## Worked example: the pressure at which ZnCO3 (R-3c) reaches a given volume per atom

For ZnCO3 (R-3c) we seek the pressure that brings its volume per atom to 9.36 Å³, allowing a tolerance of 0.03 Å³. The calculations are run with PBEsol in VASP 6.6.1. The calculations can be carried out only at the following settings: 0, 2.5, 5 and 10 GPa.

A first calculation at 10 GPa yields 8.74 Å³.

It is known that pressure lowers the volume per atom. With the present result too low, that points us towards 5 GPa, and the calculation there gives 9.01 Å³.

A straight line through the last two runs reaches the target at about -1.5 GPa. The nearest available setting is 0 GPa, which gives 9.35 Å³.

That result is close enough to the target of 9.36 Å³, and the search ends after three runs.